## Search for the pressure that gives ZnCdTe2 (P-4m2) a target band gap

At which pressure does ZnCdTe2 (P-4m2) have a band gap of 1.71 eV? A deviation of up to 0.02 eV is accepted. The search uses r2SCAN calculations run in GPAW 26.7.0. Calculations can be performed at 0, 1.5, 3 and 4.5 GPa and at no other setting.

A first run at 0 GPa gives 1.38 eV.
Step one took the extreme setting. The value came out too low. This leaves settings on a single side. 3 GPa is chosen next. The result is 1.60 eV.
Drawing a straight line through the last two runs puts the target at about 4.5 GPa. The run is made at 4.5 GPa, as close as possible. It gives 1.70 eV.
This lies within the tolerance. The search ends after three runs.

Below, the runs are listed in the order in which they were carried out.

| pressure (GPa) | band gap (eV) |
|---|---|
| 0 | 1.38 |
| 3 | 1.60 |
| 4.5 | 1.70 |